Among 14 crystals of four elements, the search looks for an effective electron mass of 2.41 mₑ, within 0.03 mₑ. Each candidate is calculated in turn with MS2 in VASP 6.6.1.

For each candidate, the band gap from earlier calculations is as follows.

```
candidate    structure  band gap (eV)
Sc3AlGaN5           Cm          1.151
Sc2AlBiO6           R3          2.784
ScAl2In3N6        P31m          1.325
KLaZr2O6         I-42m          4.008
MgGaInO4           R3m          2.390
K2ScBO4          F-43m          3.278
Li2TaNbO6         P4/m          2.247
Si5GeSnC5           R3          1.983
ZrSi2GeO8         C2/m          3.417
MgMnTeSe          Pmm2          1.918
Ca6As3BrCl2       P31m          2.084
Y2ScInN4         I-4m2          0.977
Li2TaAsO6         P4/m          1.168
Mg5PbSe3S3          Cm          2.415
```

The choice is guided by earlier results for crystals of four elements: where the band gap is larger, the effective electron mass is mostly larger as well.

1. The first candidate is Y2ScInN4. Its effective electron mass comes out at 0.33 mₑ.
2. Below the target. A larger band gap is tried with ZrSi2GeO8 (3.417 eV), which gives 0.86 mₑ.
3. That is too low, so a crystal with a larger band gap is next: KLaZr2O6, at 4.008 eV. It gives 2.41 mₑ.

This crystal is the one looked for, found after three runs.